There are 9 crystals of space group P2_1/c. We need one with a volume per atom of 22.5 Å³ within 0.9 Å³. Each candidate is run separately with PET-OMat-S in UPET. The search starts from the known mean atomic mass of each crystal, listed here.

```
candidate  mean atomic mass (u)
CaSc2ZrO6                    32
PdIrGe2                     111
ZrHfSi2                      81
CoCuTe4                     105
AuTeI                       150
K3GaSe3                      61
KSb                          80
LaTaO4                       64
YNbO4                        41
```

Earlier results on crystals of space group P2_1/c are used here. In that group, the volume per atom is mostly larger where the mean atomic mass is higher.

We start with YNbO4. Result: 13.5 Å³. Too low. Next is a crystal with a higher mean atomic mass: LaTaO4, at 64 u. It gives 13.9 Å³. Too low, so we look for a higher mean atomic mass. ZrHfSi2 has 81 u. It gives 17.4 Å³. A straight line through the last two results puts the target at a mean atomic mass of about 106 u. Of those left, CoCuTe4 comes nearest (105 u). It gives 22.7 Å³. This is the crystal in question, and the search is done.